### Matching a target band gap within crystals that contain scandium

I search 11 crystals that contain scandium for a band gap of 1.42 eV ± 0.06 eV, calculating one candidate after another with GAM in VASP 6.6.1. Known mean nearest-neighbour distances from earlier calculations, one per candidate:

```
candidate             mean nearest-neighbour distance (Å)
ScP (rock salt)                                     2.645
Sc2Zn4FeGe2 (I4/mmm)                                2.659
Sc2O3 (C2/m)                                        2.047
Y3Sc2InN6 (P-3m1)                                   2.370
Sc2FeGe2Sn4 (I4/mmm)                                2.692
Sc2Al4FeGe2 (I4/mmm)                                2.574
Sc2Ga3InN6 (P-3m1)                                  2.214
Sc2S3 (C2/m)                                        2.517
Sc2Al3InN6 (P-3m1)                                  2.140
Sc2Ga4FeGe2 (I4/mmm)                                2.595
Sc2Se3 (C2/m)                                       2.668
```

For crystals that contain scandium, earlier results show mean nearest-neighbour distance and band gap mostly moving in opposite directions: a larger mean nearest-neighbour distance usually means a smaller band gap. I pick candidates accordingly.

The first candidate is Sc2Se3, and its band gap comes out as 0.89 eV. Too low. I pick Sc2Al4FeGe2, with a smaller mean nearest-neighbour distance of 2.574 Å, and get 0.00 eV. For Sc2Al4FeGe2, the value went the wrong way, which shows that the mean nearest-neighbour distance is only part of the picture. Since the value falls short, I move to a smaller mean nearest-neighbour distance and choose Sc2Ga3InN6 (2.214 Å). The result is 1.39 eV. This crystal fits the requirement. Search complete.